Among 9 crystals that contain beryllium, the aim was a band gap of 2.32 eV to within 0.20 eV. Each candidate was calculated in turn with HSE06@PBE in GPAW. All structures had first been relaxed with PBEsol.

For guidance, the mean atomic mass was already available for every candidate, as listed.

```
candidate	mean atomic mass (u)
BeS (wurtzite)	20.5
MgBe5B4O12 (P2/m)	13.8
Zn2BeSeS2 (Imm2)	47.1
CaBeO4 (P2_1/c)	18.8
ZnBeTe2 (P3m1)	82.4
BeO (zinc blende)	12.5
MgBeHgS3 (P3m1)	55.0
ZnBeCdSe3 (P3m1)	70.6
BeCd2Te2Se (P3m1)	94.7
```

The choice was guided by earlier results for crystals that contain beryllium: a higher mean atomic mass mostly went with a smaller band gap.

1. The first candidate was BeCd2Te2Se, with a band gap of 1.31 eV.
2. To bring the value up, we picked ZnBeTe2, with a lower mean atomic mass of 82.4 u, and obtained 2.45 eV.

This crystal was the one sought, which ended the search.